To find the share of Ir replaced by Co that brings the formation energy of IrSi (Pnma) to -0.6714 eV/atom (tolerance 0.0030 eV/atom), we ran a series of LDA calculations in SIESTA. Within this study, runs can be made at 0, 25, 50 and 100 % and at no other setting.

We started at 100 %, which gives -0.6625 eV/atom. 50 % was tried next, because the first run, made at the end of the range of settings, gave a value that was too high and left candidates on one side only. It gave -0.6733 eV/atom. No further settings were tried, as this value falls within the tolerance. The search thus required two runs. The interpolated setting for exactly -0.6714 eV/atom is about 58.8 %.